## Solution: choosing the share of Te replaced by Se that gives IrTe2 (C2/m) its wanted lattice parameter a

Sought is the share of Te replaced by Se that brings the lattice parameter a of IrTe2 (C2/m) to 19.462 Å, to within 0.070 Å, as calculated with PBE in VASP. Only the following settings are available: 0, 16.7, 50, 83.3 and 100 %.

To begin, 16.7 % is tried, giving 19.906 Å.
The result lies above the target. To find the direction, a second run is made at 83.3 %: 18.949 Å.
Drawing a straight line through the last two results puts the target at about 48 %, so 50 % is run next and gives 19.484 Å.
Since this lies within the tolerance of the target value, no further runs are needed.